The aim is to find, among 10 crystals that contain phosphorus, a crystal whose minimum direct gap is 0.8 eV within 0.1 eV. Each candidate is calculated in turn with LDA in SIESTA 5.4.2. Geometries come from a prior relaxation with r2SCAN.

Known for all candidates is the mean atomic mass, listed here:

| candidate | mean atomic mass (u) |
|---|---|
| Al5Ga3As4P4 (Cm) | 48.0 |
| Ga5InP6 (P3m1) | 54.1 |
| Al4Ga2AsP5 (Cm) | 39.8 |
| Si2PN3 (P2_1) | 21.5 |
| Ga3AsP2O12 (C2) | 29.9 |
| ScPO4 (I4_1/amd) | 23.3 |
| GaIn3P4 (P3m1) | 67.3 |
| AlGa4In3P8 (Pm) | 56.1 |
| GaP (wurtzite) | 50.3 |
| CdGeP2 (I-42d) | 61.7 |

Earlier results for crystals that contain phosphorus show that those with a higher mean atomic mass mostly have a smaller minimum direct gap, and this guides the choice.

The first candidate is Ga5InP6, and its minimum direct gap comes out as 1.1 eV. The result is too high. Next is AlGa4In3P8, whose mean atomic mass is higher at 56.1 u, and it gives 1.0 eV. That is too high, so a crystal with a higher mean atomic mass comes next: CdGeP2, with 61.7 u. It gives 0.8 eV. This crystal is the one that was looked for, so the search ends here.